The task: find the strain along [001] under uniaxial stress at which WMoTe2Se2 (Imm2) has a band gap of 0.66 eV, give or take 0.01 eV. Each trial is a PBE+D3(BJ) calculation run in VASP. For this exercise, a calculation can be done at 0, +1, +2 and +3 %, but not in between or beyond these values.

At +2 %, the first calculation gives 0.60 eV. That is too low. From one run we cannot tell which way to go, so we try +1 % next. It gives 0.63 eV. The last two runs define a straight line that meets the target at around 0.0 %. At 0 %, the closest setting, we get 0.66 eV. We are within the tolerance now, and the search stops.

To keep track of the steps, the following table gives each run in turn, starting with the first.

```
strain (%)  band gap (eV)
2                    0.60
1                    0.63
0                    0.66
```